**Picking one of the crystals of space group F-43m by its density**

The target is a density of 8.426 g/cm³, with a tolerance of 0.300 g/cm³. There are 14 crystals of space group F-43m to choose from. We calculate them one at a time, with EAM in LAMMPS. The mean atomic mass does not need to be calculated. The table below gives it for every candidate.

| candidate | mean atomic mass (u) |
|---|---|
| FePd2Pt | 116 |
| TiCu2Au | 93 |
| AlNiCuAu | 87 |
| FeCoNi2 | 58 |
| TaAlWMo | 122 |
| TiCu4Pt | 83 |
| NiAgAu2 | 140 |
| TiCu4W | 81 |
| TaAlCuPt | 117 |
| TiCu4Ag | 68 |
| CoNi2Pd | 71 |
| NiCu2Ag | 73 |
| TiAlCuPt | 83 |
| TiPt4Mo | 154 |

Earlier results for crystals of space group F-43m show a trend. Those with a higher mean atomic mass mostly have a higher density. We use this to guide our choice.

Our first choice is TiCu2Au. For it we obtain 10.283 g/cm³. The value lies above the target. The next candidate should have a lower mean atomic mass. CoNi2Pd has 71 u, and it gives 9.584 g/cm³. This result is too high. So we pick a crystal with a lower mean atomic mass. We choose FeCoNi2, whose mean atomic mass is 58 u. It gives 8.524 g/cm³. This is the crystal we were looking for. The search stops here.